The task was to find, by calculation with PET-OMat-S in UPET, the biaxial strain in the (110) plane at which Zr4HfN5 (I4/mmm) has a volume per atom of 12.448 Å³ within 0.020 Å³. I should say that runs are possible at 0, +0.75, +1.5 and +2.25 % and at nothing in between.

The first run, at +0.75 %, gave 12.177 Å³. Up to now the value is too low. It is known that stretching a crystal usually gives it more volume. Following that, the search moves on to +1.5 %, where the result is 12.318 Å³.

Drawing a straight line through the last two results puts the target at roughly +2.19 %. The closest setting I could use was +2.25 %, and it gave 12.459 Å³. This result is close enough to 12.448 Å³, so no further runs are needed. The search took three runs in total.